This search looks for the strain along [001] under uniaxial stress at which the volume per atom of V3Co (Pm-3n) hits 12.22 Å³ to within 0.01 Å³, using r2SCAN as implemented in the unnamed plane-wave code. The setup allows runs at -3, -2, -1 and 0 % and at nothing in between.

The first run, at 0 %, gives 12.29 Å³. The value so far is too high. Since stretching a crystal usually gives it more volume, the next setting to try is −1 %, which gives 12.22 Å³. This is close enough to the target of 12.22 Å³, and the search stops after two runs.